## Which biaxial strain in the (100) plane brings the strain normal to the plane of HfO2 (P4_2/nmc) to its target value

Using PBEsol in CP2K, we searched for the biaxial strain in the (100) plane that brings the strain normal to the plane of HfO2 (P4_2/nmc) to −1.78 %, with a tolerance of 0.20 %. Our runs are restricted to -2.4, -1.2, +1.2 and +2.4 %, which means any answer must come from among these points.

The first run, at −1.2 %, gave 0.94 %. The value obtained so far was too high, and since a crystal that is stretched in a plane usually gets thinner across it, the search moved to +2.4 %, which gave −1.81 %. That is close enough to the target of −1.78 %, and no further runs were needed. Exactly −1.78 % would, on interpolating between the runs, be reached at about +2.36 %.